The task is to identify which of 13 crystals of space group R-3m has a density of 7.4 g/cm³, within 0.3 g/cm³. The density is calculated with PET-MAD-S 1.6 in UPET, one candidate at a time.

The mean atomic mass of each candidate is already known and is listed below.

```
candidate   mean atomic mass (u)
MgSiP2                      28.6
Si3Ge2                      45.9
Zn2Cd3O5                    54.8
Zr2CN                       52.1
CoNi3Si8                    38.3
Zr2HfTa2N5                  79.3
ZnPbS2                      84.2
Pb6As3P                    149.9
GaAgO2                      52.4
LiYF4                       28.6
Ge2TeS                      76.2
Li2Mg4CoAu                  45.9
ZrTaC2                      74.0
```

Among crystals of space group R-3m, a higher mean atomic mass has in earlier results mostly gone with a higher density, and the selection is guided accordingly.

For CoNi3Si8, the first candidate, the density comes out as 5.0 g/cm³.

This is too low, so a crystal with a higher mean atomic mass is taken next. The choice is ZrTaC2, with a mean atomic mass of 74.0 u, and it gives 10.2 g/cm³.

Drawing a straight line through the two most recent results, one expects the target at a mean atomic mass of roughly 54.8 u. Among those left, Zn2Cd3O5 (54.8 u) is nearest, and its result is 7.8 g/cm³.

According to a linear estimate based on the last two results, the target corresponds to a mean atomic mass of about 51.6 u. Zr2CN, at 52.1 u, is the closest candidate remaining and gives 6.9 g/cm³.

Since the result is too low, the search moves to a higher mean atomic mass. The candidate GaAgO2, whose mean atomic mass is 52.4 u, gives 7.3 g/cm³.

This result matches the target within the tolerance, so the crystal is the one being looked for. The search required five runs.